At which biaxial strain in the (001) plane does the strain normal to the plane of CdCu2SnO4 (C2/m) equal −1.9 %, within 0.2 %? Calculations with PBE+D3(BJ) in CP2K 2026.2 settle it. Settings are fixed in advance. They are -2, -1, +1 and +2 %, and runs are possible at these only.

The first run is at −2 %. It gives 2.1 %. The value so far is too high. It is known that a crystal that is stretched in a plane usually gets thinner across it. The next setting is therefore −1 %. It gives 1.0 %. A straight line through the last two runs reaches the target at about +1.6 %. The nearest available setting is +2 %. It gives −2.0 %. That is close enough to −1.9 %. No further runs are needed.